At which biaxial strain in the (001) plane does the minimum direct gap of ZrHfO4 (P-4m2) reach 4.31 eV, within 0.02 eV? Calculations with PBE in FLEUR MaX-R8.1 can answer this. Runs were possible at a fixed set of settings only. These were -1, 0, +1 and +2 %.

The search begins at +1 %, with a result of 4.18 eV. The result is below the target. We need a second point to learn the direction. At −1 %, we get 4.39 eV. A linear estimate from the last two results points to about −0.2 %. We run the closest setting, 0 %, and get 4.32 eV. That meets the target of 4.31 eV, so the search is over.